**Finding the pressure that gives MgTi2O4 (spinel) a target mean nearest-neighbour distance**

This work finds, by PBEsol calculations with VASP 6.6.1, the pressure for which the mean nearest-neighbour distance of MgTi2O4 (spinel) equals 1.9545 Å to within 0.0020 Å. We considered exclusively the values 0, 2.5, 5 and 10 GPa.

A first calculation at 0 GPa returns 1.9734 Å. At this stage the result is too high. It is known that pressure usually brings the atoms closer together. The search therefore moves to 5 GPa, which yields 1.9531 Å. This lies within the tolerance of the target, so the search ends after two runs. The interpolated setting for exactly 1.9545 Å is about 4.66 GPa.